# Required strain along [1-100] under uniaxial stress for a target minimum direct gap in GaSe (P-6m2)

We need the strain along [1-100] under uniaxial stress that brings the minimum direct gap of GaSe (P-6m2) to 0.755 eV, within 0.010 eV. Runs are made with rev-vdW-DF2 in VASP. Runs are possible at -3.6, -2.4, -1.2 and 0 % only.

We begin at 0 % and get 0.648 eV. Too low on the first run, which used an end setting. The remaining settings all lie on one side. Next: -1.2 %. Result: 0.754 eV. This is within the tolerance. The search ends after two runs.